The task was to find which of 12 crystals of four elements had an elastic constant C13 of 25.8 GPa, within 4.0 GPa. The elastic constant C13 was calculated with PET-MAD-S 1.6 in UPET for one candidate at a time.

For each candidate, the mean nearest-neighbour distance was available from previous calculations. These values are listed here.

```
candidate           mean nearest-neighbour distance (Å)
TiTa2W2C5 (I4/mmm)                               2.1628
NaAgBrF (R3m)                                    2.5506
InCuAgAu (P3m1)                                  2.7443
Ga4Sb2PN (R3m)                                   2.3073
Cd5HgTe4Se2 (P3m1)                               2.7501
Ba2ZrHfS6 (P-3m1)                                2.7234
Li2TiWO6 (P4/m)                                  1.9852
Zn3HgTe2Se2 (P3m1)                               2.5562
ZrTaNb2N4 (R3m)                                  2.1959
La2InAu2Ge (P3m1)                                2.8716
KSnPBr2 (P-6m2)                                  2.7782
In5Sb2As2P (R3m)                                 2.6629
```

Previous results for crystals of four elements pointed to a lower elastic constant C13 in those with a larger mean nearest-neighbour distance, and this served as the guide for the search.

The calculation for the first candidate, Ga4Sb2PN, gave 42.7 GPa. Since the value was too high, the next candidate had a larger mean nearest-neighbour distance. This was NaAgBrF, with a mean nearest-neighbour distance of 2.5506 Å, and it gave 27.7 GPa. This was the crystal we had been looking for, and the search ended there.